For Mo (bcc), the goal is a melting point of 3227.27 K, with a tolerance of 20.00 K. The setting to vary is the pressure, and each run is a PBEsol calculation in VASP. Melting points come from a machine-learned potential, with a correction to PBEsol. The available runs cover 0, 3, 6, 9 and 12 GPa and nothing in between.

At 0 GPa, the first calculation yields 2775.91 K. The search began at one boundary of the settings, where the value proved too low. Moving to the only side left, it tries 3 GPa and finds 2910.88 K.

A linear estimate from the last two results points to about 10.0 GPa. We run the nearest available setting, 9 GPa, and get 3080.48 K. Drawing a straight line through the last two points puts the target near 14.2 GPa. The closest setting we can use is 12 GPa, and it yields 3226.48 K. This lies close enough to the target to end the search.